### SiC (R3m): setting the mean nearest-neighbour distance by strain along [0001] under uniaxial stress

For SiC (R3m), the mean nearest-neighbour distance depends on strain along [0001] under uniaxial stress. Which value gives 1.8931 Å, within 0.0005 Å? MEAM calculations in LAMMPS 22 Jul 2025 decide. Each run must use one of the listed settings. These are 0, +1.5, +3 and +4.5 %.

Run one is at +4.5 %. It yields 1.8956 Å. We know that stretching a crystal usually moves its atoms apart. The current value is too high. This points to +3 % as the next setting. The result is 1.8928 Å. The search ends at +3 %. Its value of 1.8928 Å lies within the tolerance. Total: two runs.